## Search among crystals of three elements for a specified maximum zone-centre phonon frequency without LO shift

A maximum zone-centre phonon frequency without LO shift of 428.95 cm⁻¹, to within 30.00 cm⁻¹, is sought among 9 crystals of three elements. One candidate at a time is calculated with LDA in CP2K. Values of the volume per atom are available for all candidates from earlier calculations. They are set out in the following table.

| candidate | structure | volume per atom (Å³) |
|---|---|---|
| Sb2Se2O | P4/nmm | 21.5 |
| GeSnS2 | Pm | 20.8 |
| TiSeS | P3m1 | 18.8 |
| RbYS2 | R-3m | 25.4 |
| Zn5HgS6 | P3m1 | 19.6 |
| B3PN2 | I-4m2 | 7.4 |
| GaInS2 | P4/mmm | 19.3 |
| AlP3N4 | Pmm2 | 11.1 |
| InAlSb2 | R3m | 31.0 |

The choice is guided by earlier results for crystals of three elements, in which the maximum zone-centre phonon frequency without LO shift is mostly lower where the volume per atom is larger.

The first candidate is RbYS2, and its maximum zone-centre phonon frequency without LO shift comes out as 279.22 cm⁻¹. Since the result is too low, a smaller volume per atom is required. The candidate Sb2Se2O (21.5 Å³) gives 416.33 cm⁻¹. This crystal is accordingly taken as the one that was looked for, and no further crystals are examined.